## Which biaxial strain in the (110) plane brings the density of Ba2TiSnO6 (P4/mmm) to a set value?

Which biaxial strain in the (110) plane gives Ba2TiSnO6 (P4/mmm) a density of 6.58 g/cm³, to within 0.01 g/cm³? Runs with rigid-ion Morse in LAMMPS settle the question. Only the settings -2, -1, 0, +1 and +2 % are available for runs.

The search begins at 0 %, which gives 6.65 g/cm³.

The current value is too high. From physics we know that stretching a crystal usually lowers its density, so +1 % is the sensible next choice. It yields 6.58 g/cm³.

The run at +1 % gives 6.58 g/cm³, close enough to 6.58 g/cm³. You stop here after two runs.